### Silver-doped crystals that contain sulfur: search for a crystal with the required change in volume per atom

Which of 12 silver-doped crystals that contain sulfur has a change in volume per atom of 0.788 %, within 0.100 %? Candidates were calculated one at a time using PBEsol in the unnamed plane-wave code. The distance to the site's neighbours of each candidate was already known from earlier calculations and is listed below.

```
candidate   crystal structure                      defect  mean distance to neighbours (Å)
MgHgS2                     Cm  Ag-doped, cell of 32 atoms                            2.473
ZnGa2S4                 P-42m  Ag-doped, cell of 28 atoms                            2.444
Co2CuS4                spinel  Ag-doped, cell of 28 atoms                            2.361
CdCu2SiS4              Pmn2_1  Ag-doped, cell of 32 atoms                            2.490
CuSbS2                   Pnma  Ag-doped, cell of 32 atoms                            2.512
Zn2Cd2HgS5                R3m  Ag-doped, cell of 40 atoms                            2.491
MgIn2S4                spinel  Ag-doped, cell of 28 atoms                            2.467
Mg2InCuS4               I-42m  Ag-doped, cell of 32 atoms                            2.490
CdCu2GeS4              Pmn2_1  Ag-doped, cell of 32 atoms                            2.485
CdHgTeS                   R3m  Ag-doped, cell of 28 atoms                            2.630
CaSO4                    Cmcm  Ag-doped, cell of 48 atoms                            2.496
MgS                    P6_3mc  Ag-doped, cell of 32 atoms                            2.489
```

The candidates were ordered using a trend found in earlier results for silver-doped crystals that contain sulfur: those with a larger distance to the site's neighbours mostly had a smaller change in volume per atom.

Run one was done for Ag-doped CdCu2GeS4 and gave -0.636 %. Since the value fell short of the target, Ag-doped ZnGa2S4 was chosen for its smaller distance to the site's neighbours of 2.444 Å. The result was 1.474 %. The last two results, joined by a straight line, indicated a distance to the site's neighbours of roughly 2.457 Å. The next candidate was Ag-doped MgIn2S4 (2.467 Å), giving -0.171 %. The search ended without a match. Based on the results so far and the rule that guided the search, the wanted crystal was expected to have a distance to the site's neighbours between 2.444 Å and 2.467 Å, but none of the untried candidates fell in that range. The closest result was that of Ag-doped ZnGa2S4, at 1.474 %.